Target: an effective electron mass of 0.23 mₑ, within 0.01 mₑ, among 10 single layers that contain sulfur. Each candidate is calculated in turn with LDA in GPAW. Structures were relaxed beforehand with r2SCAN, not with the method used here. Known band gap of the candidates, from previous calculations:

| candidate | band gap (eV) |
|---|---|
| Mo4TeSe4S3 | 1.38 |
| WMoS4 | 1.65 |
| Al3GaIn4Se2S6 | 1.90 |
| ZrHfSn2S8 | 1.19 |
| Ga3Se2S | 1.95 |
| AlGaIn2SeS3 | 1.82 |
| Al8Te4SeS3 | 1.27 |
| WMoSe2S2 | 1.56 |
| In3Se2S | 1.41 |
| Mo2TeSe2S | 1.34 |

Previous results for single layers that contain sulfur indicate that a larger band gap mostly comes with a smaller effective electron mass. Candidates were chosen with this in mind.

1. Mo2TeSe2S is calculated first. Its effective electron mass comes out as 0.48 mₑ.
2. Above target, so the next candidate has a larger band gap: AlGaIn2SeS3 at 1.82 eV, giving 0.23 mₑ.

The target of 0.23 mₑ is met by this crystal. The search is complete after two runs.